We searched among 9 crystals of space group Cm for one with a volume per atom of 25.100 Å³, within 0.600 Å³, calculating the volume per atom of one candidate at a time with WC in SIESTA. The mean atomic mass of each candidate was already known and was listed in the table below.

```
candidate      mean atomic mass (u)
Al2Ga3InAs5P                   65.3
Al2GaInO6                      33.5
Al2Ga3InAs2N4                  48.7
Ge2Sb2Se5                      87.1
Al2Ga3Sb3P2                    69.0
Al3GaO6                        24.7
MgIn2Sb                        93.9
Al3Ga3As4P2                    54.3
Si7GeSn4                       62.0
```

Among crystals of space group Cm, earlier results showed that the volume per atom was mostly larger where the mean atomic mass was higher. The search followed this trend.

Starting with MgIn2Sb, we found a volume per atom of 26.024 Å³.

The last value exceeded the target, so Al2Ga3Sb3P2, with its lower mean atomic mass of 69.0 u, was calculated next, giving 25.383 Å³.

The calculation for Al2Ga3Sb3P2 gave 25.383 Å³, which was within the tolerance, so the search ended there.